Problem: find the biaxial strain in the (0001) plane for which the calculated minimum direct gap of MgZnO2 (R-3m) lies within 0.01 eV of 3.09 eV. Method: PBE+D3(BJ), in ABINIT. A relaxation with PBEsol preceded these calculations and provided the crystal structures. Only the following settings are available for runs: -2.4, -1.2, 0, +1.2 and +2.4 %.

A first calculation at 0 % yields 2.97 eV. Too low, but a single point says nothing about the slope. We therefore run at -1.2 %, which gives 3.05 eV. Still short of the target, we go on in the same direction to -2.4 %, which yields 3.11 eV. Between -2.4 % and -1.2 %, which are adjacent settings, the result crosses the target of 3.09 eV. Neither of them is within the tolerance, however. Of the two, -2.4 % comes closest with 3.11 eV. Drawing a straight line between the two results, we would expect the target at about -2.0 %.